Out of 14 crystals of space group Pmm2, the aim was to find one with an effective hole mass of 0.35 mₑ, allowing 0.08 mₑ. Candidates were calculated one after another with PBEsol in VASP. The table below lists the band gap of each candidate, taken from earlier calculations.

| candidate | band gap (eV) |
|---|---|
| GaIn3P4 | 0.721 |
| Mg2Hg2Te3S | 0.365 |
| Al5BAs6 | 0.807 |
| CaHfSnPbO6 | 3.297 |
| Cd6Te2SeS3 | 0.467 |
| Zr2HfMoO8 | 0.336 |
| HfSi2GeO8 | 2.783 |
| Mg2Cd2Te3S | 1.056 |
| KScTi2O6 | 2.940 |
| Mg2Zn2Te3S | 1.062 |
| Ca2TiSnO6 | 2.788 |
| HfPbBi2O6 | 0.729 |
| CaTi2SnO6 | 1.727 |
| Al2GaInSb4 | 0.440 |

The choice was guided by earlier results for crystals of space group Pmm2: among them, a larger band gap mostly came with a larger effective hole mass.

A first run was made for GaIn3P4, giving 0.14 mₑ.

The value lay below the target, so the search moved to a larger band gap. For Mg2Cd2Te3S, with 1.056 eV, the calculation gave 0.54 mₑ.

A straight line through the last two results put the target at a band gap of about 0.897 eV. Of the remaining candidates, Al5BAs6 came nearest, at 0.807 eV, and gave 0.21 mₑ.

The search was closed after three runs. Based on what had been computed and on the rule that steered the choice of candidates, a band gap between 0.807 eV and 1.056 eV was expected for the wanted crystal. No untried candidate fell between those bounds. The result nearest to the goal was 0.21 mₑ, obtained for Al5BAs6.